We want to find which of 9 crystals that contain yttrium has a maximum zone-centre phonon frequency without LO shift of 553.2 cm⁻¹, within 20.0 cm⁻¹. We calculate the maximum zone-centre phonon frequency without LO shift for one candidate at a time with MACE-MPA-0 in MACE 0.3.16.

Each candidate's volume per atom is known from earlier calculations. The values are as follows.

```
candidate          volume per atom (Å³)
Y2GaInN4 (Pm)                    16.238
Y2TiNiO6 (P4/mmm)                11.564
YScGaN3 (Imm2)                   12.099
Y4P2Te3 (P-6m2)                  30.819
LaYO3 (R3c)                      16.129
YScFe2O6 (P-3m1)                 12.473
YNbNi2Sn2 (R3m)                  19.778
YBiH2O4 (Pm)                     12.210
YScInN3 (Imm2)                   13.076
```

The choice follows a trend from earlier results. In crystals that contain yttrium, the maximum zone-centre phonon frequency without LO shift is mostly lower when the volume per atom is larger.

1. Our first calculation treats Y4P2Te3 and gives a maximum zone-centre phonon frequency without LO shift of 209.2 cm⁻¹.
2. To raise the result, we look for a crystal with a smaller volume per atom. YNbNi2Sn2, at 19.778 Å³, gives 249.5 cm⁻¹.
3. Since the last value is too low, the next candidate is LaYO3, with a smaller volume per atom of 16.129 Å³. We obtain 562.3 cm⁻¹.

That is close enough to 553.2 cm⁻¹, and the search ends with this crystal.